Screening crystals that contain lanthanum by elastic constant C12

Our search covers 10 crystals that contain lanthanum. The target is an elastic constant C12 of 62.2 GPa with a tolerance of 4.0 GPa. Each step is one calculation with r2SCAN in the unnamed code.

We start from values found in earlier calculations. The following table gives the formation energy for each candidate.

| candidate | structure | formation energy (eV/atom) |
|---|---|---|
| LaAg3B2 | P6/mmm | 0.43 |
| La2MnNiO6 | R-3 | -2.84 |
| LaPt2 | cubic Laves | -1.16 |
| La4Se3S | Pm-3m | -2.30 |
| La3InN | Pm-3m | -1.04 |
| KLaSn2O6 | Fm-3m | -2.28 |
| La2Si3N4O3 | P-42_1m | -2.32 |
| LaRuC | P4/nmm | -0.11 |
| LaGa3Rh | I4mm | -0.77 |
| Ba2LaSbO6 | R-3 | -2.86 |

For crystals that contain lanthanum, earlier results suggest a pattern. Where the formation energy is higher, the elastic constant C12 is mostly lower. We let this guide the search.

1. First in line is KLaSn2O6. The calculated elastic constant C12 is 95.4 GPa.
2. We are above the target, so the next crystal should have a higher formation energy. LaPt2 fits, with -1.16 eV/atom, and gives 122.8 GPa.
3. For LaPt2 the value went the wrong way, although the rule of thumb said otherwise. The formation energy alone does not decide the outcome, and we continue. We are above the target, so the next crystal should have a higher formation energy. LaRuC fits, with -0.11 eV/atom, and gives 60.8 GPa.

We are now within the tolerance, so this is the crystal the search was meant to find.